Calculations with r2SCAN in the unnamed plane-wave code are used to search 12 point defects in crystals that contain germanium. The target is a maximum gap near the Fermi level of 2.34 eV, with a tolerance of 0.10 eV. One candidate is calculated at a time. The distance to the site's neighbours of each candidate is known from earlier calculations. The values are listed below.

\begin{tabular}{lrrr}
\hline
candidate & crystal structure & defect & mean distance to neighbours (Å) \\
\hline
GeSb2Te4 & R3m & P-doped, cell of 28 atoms & 2.636 \\
K2Ag2SiGeO6 & C2 & Hg-doped, cell of 36 atoms & 2.321 \\
Si2Ge3Sn & I-4m2 & P-doped, +1\% biaxial strain in the (001) plane, cell of 30 atoms & 2.486 \\
SiGeSnN4 & P2\_1/m & Sb-doped, cell of 28 atoms & 2.048 \\
Mg2TiGeO6 & R3 & Si-doped, cell of 40 atoms & 1.819 \\
CaGe2O5 & P-1 & 5\% Se & 2.348 \\
Si7Ge & Cm & 2.38\% Al & 2.432 \\
ZrGeO4 & P4/nbm & In-doped, cell of 24 atoms & 2.048 \\
Ge & P4\_32\_12 & Se-doped, cell of 48 atoms & 2.631 \\
ZnAg2GeSe4 & I-4 & B-doped, cell of 40 atoms & 2.083 \\
GeO2 & P4\_2/mnm & Sn-doped, cell of 48 atoms & 2.012 \\
Ge2N2O & Cmc2\_1 & In-doped, cell of 40 atoms & 2.067 \\
\hline
\end{tabular}

For point defects in crystals that contain germanium, earlier results indicate that the distance to the site's neighbours and the maximum gap near the Fermi level tend to move in opposite directions. This informs which candidate to try. A first calculation, for P-doped GeSb2Te4, gives a maximum gap near the Fermi level of 0.25 eV. This is too low. The next candidate should have a smaller distance to the site's neighbours. We take Hg-doped K2Ag2SiGeO6, with a distance to the site's neighbours of 2.321 Å. It gives 1.32 eV. The last two results define a straight line. It reaches the target at a distance to the site's neighbours of about 2.021 Å. Among those left, Sn-doped GeO2 is closest, at 2.012 Å, and gives 2.40 eV. This crystal meets the requirement, and the search ends.